**Finding the biaxial strain in the (0001) plane that gives BaSrPt10 (P6/mmm) a chosen in-plane stress**

The task is to find the biaxial strain in the (0001) plane at which BaSrPt10 (P6/mmm) has an in-plane stress of 4.16 GPa, to within 0.50 GPa. The calculations use PET-MAD-S 1.6 in UPET 0.3.1. Only the following settings are available for runs: -2, -1, +1 and +2 %.

A first calculation at -2 % yields -5.14 GPa.

The value so far is too low. Since more stretching needs more tensile stress, the next setting should be -1 %. The run at -1 % gives -2.43 GPa.

A straight line through the last two runs reaches the target at about +1.4 %. The nearest available setting is +1 %, which gives 2.16 GPa.

From a straight line through the last two points we estimate +1.9 %. The closest setting available is +2 %, giving 4.08 GPa.

Since this is within the tolerance, the search is finished after four runs.